Calculations with LDA, run in Quantum ESPRESSO 7.5, were set up to find the pressure at which the volume per atom of ScAlN2 (R3m) reached 11.128 Å³, give or take 0.050 Å³. Only a fixed set of settings was available for the simulations: 0, 4, 8 and 16 GPa.

The search began at 0 GPa, which gave 12.031 Å³.

The value so far was too high. Since pressure lowers the volume per atom, the next run used 4 GPa, which gave 11.772 Å³.

According to a linear estimate from the last two points, the target lay at about 13.9 GPa. The run at 16 GPa, the nearest setting, gave 11.125 Å³.

That was close enough to 11.128 Å³, and the search ended after three runs.